Choosing the share of Hf replaced by Zr that gives Hf6CN5 (C2/m) a target mean nearest-neighbour distance

This search seeks the share of Hf replaced by Zr for which the mean nearest-neighbour distance of Hf6CN5 (C2/m) equals 2.2721 Å within 0.0020 Å. All runs are r2SCAN calculations in VASP. Only the settings 0, 16.7, 66.7, 83.3 and 100 % are available for calculation.

Run 1 is at 100 % and gives 2.2844 Å. At the starting setting, which lies at one end of the range, the value came out too high. All remaining candidates lie on one side of this setting. Of these, 83.3 % was run next. Its result is 2.2789 Å. The last two runs, joined by a straight line, point to about 63 %. The closest available setting, 66.7 %, gives 2.2717 Å. This is within the tolerance. The search is complete.